For CdS (wurtzite), which strain along [11-20] under uniaxial stress gives a minimum direct gap of 2.420 eV, to within 0.007 eV? Calculations with GLLB-SC, run in GPAW 26.7.0, will tell us. The geometries come from an earlier relaxation with PBEsol. Calculations are possible at -2.4, -1.6, -0.8 and 0 %, but not at any setting in between.

The first calculation is made at 0 % and gives 2.464 eV. At the extreme setting the value is too high. With no setting further out to try, the search has to continue on the opposite side, and −0.8 % is the next candidate. Its result is 2.433 eV. That moved the value the right way, though not far enough. Going further, to −2.4 %, gives 2.361 eV. Between −2.4 % and −0.8 % lies the target, so we run at −1.6 % and get 2.398 eV. Neither −1.6 % nor −0.8 % gives a result within the tolerance, even though the target of 2.420 eV lies between them and they are adjacent settings. The closest result is that of −0.8 %, namely 2.433 eV, and a linear estimate places the target at about −1.10 %.